To find the pressure that brings the lattice parameter c of GeSnTeS (P4/mmm) to 5.95 Å (within 0.01 Å), I ran a series of r2SCAN calculations in GPAW. For this I'm restricted to runs at 0, 1, 2 and 3 GPa.

My first run was at 0 GPa, which gives 6.03 Å.

The current value is too high. I went to 2 GPa because pressure usually shortens the lattice parameters, and that run returned 5.95 Å. That falls inside the tolerance, and the search took two runs in total.